**Screening of films that contain boron for a target minimum direct gap**

The question was which of 9 films that contain boron would reach a minimum direct gap of 0.475 eV, to within 0.040 eV. To answer it, the minimum direct gap was calculated for one candidate after another with PBE, using GPAW 26.7.0. Earlier calculations had given the mean nearest-neighbour distance for each candidate, as shown in the following table.

```
candidate        crystal structure   film  mean nearest-neighbour distance (Å)
Al3B2P5(100)                  Imm2  7.2 Å                               2.1116
B6As2PN3(10-10)               P31m  8.9 Å                               1.6231
B2SbAs(11-20)                 P3m1  7.1 Å                               2.0821
AlInBAs3(11-20)               P3m1  5.9 Å                               2.2803
B2PN(11-20)                    R3m  5.8 Å                               1.5776
Ga2BAs3(100)                  Imm2  7.6 Å                               2.2114
LiBC5(010)                    Amm2  7.6 Å                               1.4989
Al3BP4(010)                     Cm  5.6 Å                               2.1595
CuBS2(110)                   I-42d  7.1 Å                               1.9811
```

Among films that contain boron, a larger mean nearest-neighbour distance had mostly come with a smaller minimum direct gap in earlier results, so this trend was followed when picking candidates.

1. The search began with B2PN(11-20). Its minimum direct gap came out as 1.181 eV.
2. Because the result was too high, the search turned to a larger mean nearest-neighbour distance. Al3BP4(010), with a mean nearest-neighbour distance of 2.1595 Å, gave 0.798 eV.
3. Since the result was above the target, I moved to a larger mean nearest-neighbour distance and took AlInBAs3(11-20) (2.2803 Å). This gave 0.503 eV.

This was the crystal that was being looked for, so the search ended.